The objective was a density of 4.77 g/cm³ (tolerance 0.01 g/cm³) for Ti2CS (P6_3/mmc), adjusted through the pressure. Runs were done in UPET 0.3.1 with PET-OMat-S. Runs were restricted to 0, 2.5, 5 and 10 GPa.

The search started at 2.5 GPa, which gave 4.71 g/cm³. The last result was too low. The next setting, 5 GPa, was chosen on the side indicated by the fact that pressure raises the density. It gave 4.77 g/cm³. This was within the tolerance, and the search ended after two runs.